Among 9 crystals that contain gallium, which one reaches a volume per atom of 10.2 Å³, within 0.3 Å³? Candidates are calculated one by one with PBE+U in VASP.

For all candidates, the mean atomic mass is known beforehand:

| candidate | structure | mean atomic mass (u) |
|---|---|---|
| GaNi2O4 | spinel | 36 |
| Sr2MnGa2O6 | Cmce | 42 |
| SrCr2Ga2O7 | C2/c | 37 |
| Ba3GaNiO6 | R-3c | 58 |
| Eu2Ga2Co15 | R-3m | 70 |
| Sr2CrGaO5 | Ima2 | 42 |
| Eu2Zn11Ga6 | R-3m | 76 |
| Gd2Ga3Cu | P6_3/mmc | 98 |
| Ga2Co4O7 | P6_3/mmc | 37 |

Going by earlier results for crystals that contain gallium, those with a higher mean atomic mass mostly have a larger volume per atom. This guides which one to try.

1. Starting with SrCr2Ga2O7, the result is 14.7 Å³.
2. Too high. Moving to a lower mean atomic mass, the next candidate is GaNi2O4 at 36 u, giving 10.3 Å³.

Close enough: this is the crystal that was wanted.